We search 9 crystals of two elements for an estimated Vickers hardness of 7.66 GPa, within 0.20 GPa, calculating one candidate at a time with PET-OMat-S in UPET. The table below collects the volume per atom of each candidate, as earlier calculations give it.

| candidate | volume per atom (Å³) |
|---|---|
| GaSb (wurtzite) | 30.04 |
| Si3Sn (P-4m2) | 23.81 |
| Si11Sn (P-4m2) | 21.49 |
| Si3Sn5 (P-43m) | 30.04 |
| Si5Ge7 (Cm) | 22.24 |
| Si7Ge (P-43m) | 20.77 |
| SiGe2 (P3m1) | 22.58 |
| Si7Ge3 (R3m) | 21.29 |
| Ge3N4 (Fd-3m) | 10.24 |

We lean on a trend from earlier results. In crystals of two elements, the ones with a larger volume per atom mostly show a lower estimated Vickers hardness, and that tells us where to look.

First up is Si3Sn5. It comes out at 4.61 GPa. That lands too low. We choose SiGe2, which has a smaller volume per atom of 22.58 Å³, and get 7.49 GPa. That matches what we want, so this crystal is our answer.